This section seeks the pressure that brings the density of Ca3TaBiO7 (I4mm) to 5.567 g/cm³, within 0.010 g/cm³. The calculations are done with PBE+D3(BJ) in VASP. Only the settings 0, 0.5, 1 and 2 GPa were available for the runs.

First, 1 GPa is tried, giving 5.454 g/cm³. It is known that pressure raises the density. With the present value too low, the next run therefore uses 2 GPa, which yields 5.562 g/cm³. This is within the tolerance, so the search ends here.